## Share of Ni replaced by Pt required for a target lattice parameter a of Ni (fcc)

Target: a lattice parameter a of 3.863 Å for Ni (fcc), within 0.020 Å, set by share of Ni replaced by Pt. Runs use SevenNet-0 in SevenNet 0.13.0. Calculations are available only at 0, 25, 75 and 100 %.

Starting at 25 % gives 3.648 Å. This is too low, and one run does not show which way to go, so a second run follows at 0 %. It gives 3.505 Å.

The last two runs, joined by a straight line, reach the target at about 63 %. The run at 75 %, the nearest setting, yields 3.876 Å. This meets the target within the tolerance, and no further runs are needed.